Which of the crystals of space group I4/mmm that contain aluminium has the required density of states near the Fermi level

The aim is to find, among 8 crystals of space group I4/mmm that contain aluminium, one with a density of states near the Fermi level of 0.270 states/eV per atom to within 0.006 states/eV per atom. Each candidate was calculated in turn with PBE in SIESTA. The table gives the volume per atom of each candidate, taken from earlier calculations.

| candidate | volume per atom (Å³) |
|---|---|
| BaAl4 | 23.679 |
| Al6Ni | 15.129 |
| HfAl3 | 17.186 |
| Al2Ga | 16.988 |
| Al6Ir | 15.858 |
| ZrAl3 | 17.478 |
| Al2CoCu | 12.416 |
| NbAl3 | 16.076 |

Earlier results for crystals of space group I4/mmm that contain aluminium suggest that the density of states near the Fermi level is mostly lower where the volume per atom is larger, and the search uses this as a guide.

First up is Al6Ir: its density of states near the Fermi level comes out at 0.343 states/eV per atom. Too high. A larger volume per atom should help, so ZrAl3 (17.478 Å³) comes next, giving 0.271 states/eV per atom. The search ends with ZrAl3, which gives 0.271 states/eV per atom, after two runs in all.